Matching a target density within a set of crystals of space group Immm

Among 15 crystals of space group Immm, we look for one with a density of 11.577 g/cm³, within 0.300 g/cm³, calculating the density with PET-OMat-S in UPET 0.3.1 for one candidate at a time. We start from the mean atomic mass, known in advance for all candidates:

| candidate | mean atomic mass (u) |
|---|---|
| Y4InN5 | 54 |
| Al6GaIn | 43 |
| Pb3SeS2 | 127 |
| Ta3Nb2C5 | 79 |
| Ag3BrCl2 | 79 |
| Au3BrCl2 | 124 |
| Zr2Ti2VN5 | 40 |
| Ca2CoO3 | 31 |
| Ta2NbC3 | 82 |
| Hf3VO8 | 60 |
| HfTi2N3 | 53 |
| ZrTi2V2N5 | 36 |
| Ti5CN4 | 31 |
| VPt2 | 147 |
| CoNi2Si6 | 38 |

In earlier results for crystals of space group Immm, candidates with a higher mean atomic mass mostly also had a higher density, so we let the mean atomic mass steer the search.

The first candidate is HfTi2N3, with a density of 8.412 g/cm³. Being below the target, this calls for a candidate with a higher mean atomic mass. Ta2NbC3, at 82 u, gives 12.023 g/cm³. The value lies above the target, so we move to Ta3Nb2C5, whose lower mean atomic mass of 79 u should help. It gives 11.579 g/cm³. This is within the tolerance of the target value, so this crystal is the one we were looking for, found after three runs.